For Al2GaInO6 (R3), we look for the strain along [0001] under uniaxial stress at which the density equals 5.538 g/cm³ within 0.005 g/cm³. Each run uses PBE in VASP. Our calculations admit no settings other than -1.6, -0.8, 0, +0.8 and +1.6 %.

A first calculation at 0 % returns 5.484 g/cm³.

The value so far is too low. Since stretching a crystal usually lowers its density, the next run moves to -1.6 %, which gives 5.537 g/cm³.

This meets the target 5.538 g/cm³ within the tolerance and ends the search after two runs.